One of 11 crystals of four elements is to be identified whose maximum atomic spin moment comes to 3.8 μB, within 0.1 μB. The candidates are calculated in turn with LDA in CP2K 2026.2. The geometries on which these values rest were obtained by relaxation with PBEsol. The following table lists the candidates together with their density of states near the Fermi level, taken from earlier calculations.

```
candidate   structure  DOS within 0.2 eV of the Fermi level (states/eV per atom)
ZnFeNiPb         P4mm                                                        0.8
Mn2GaCo4Ge       R-3m                                                        0.4
ZrCrCN           P3m1                                                        0.9
Fe2SnPbO6      P4/mmm                                                        0.4
La2CoP2Se       P-6m2                                                        1.0
La2MnFeO6         R-3                                                        0.3
Na2MnAgF6       Fm-3m                                                        0.2
Cr4AlPbC2       P-6m2                                                        0.9
Cu2SiGeO6          R3                                                        0.6
Mn2Zn2SbAs       P4mm                                                        0.6
Fe2CoCuB4        Imm2                                                        0.5
```

Earlier results for crystals of four elements show that those with a higher density of states near the Fermi level mostly have a smaller maximum atomic spin moment. This guides the choice of the next candidate. Starting with Na2MnAgF6, one obtains 4.0 μB. The result exceeds the target. The next candidate is therefore La2MnFeO6, whose density of states near the Fermi level is higher at 0.3 states/eV per atom. Its result is 3.8 μB. The crystal sought has thereby been found, after two runs in total.